We searched for the biaxial strain in the (110) plane that brings the mean nearest-neighbour distance of YGaN2 (P-4m2) to 2.1043 Å within 0.0005 Å, calculating each setting with PW91 in SIESTA. Calculations are available only at -0.75, 0, +0.75 and +1.5 %, so the answer is limited to these settings.

Starting at 0 %, we obtain 2.1013 Å. Given that stretching a crystal usually moves its atoms apart, a value that is too low points toward +0.75 %, and the run there gave 2.1043 Å. This is within the tolerance, which ends the search after two runs.